### Finding the pressure at which Au (fcc) reached a chosen lattice parameter a

The question was at which pressure Au (fcc) would have a lattice parameter a of 4.0742 Å, to within 0.0030 Å. Calculations with PBEsol in Quantum ESPRESSO were used to answer it. Calculations could be done only for the settings 0, 2, 4 and 6 GPa, and no values between or beyond these were available.

The search began at 4 GPa, with a result of 4.0509 Å. At this point the value was too low. From physics, pressure usually shortens the lattice parameters. Following this, 2 GPa was run next and gave 4.0648 Å. A linear estimate based on the last two runs gave about 0.6 GPa. The run at the nearest available setting, 0 GPa, gave 4.0796 Å. In the end no available setting worked. The target, 4.0742 Å, was between the values from 0 GPa and 2 GPa, and both missed the tolerance. The best of these was 0 GPa at 4.0796 Å. A linear fit between the two results suggested about 0.7 GPa.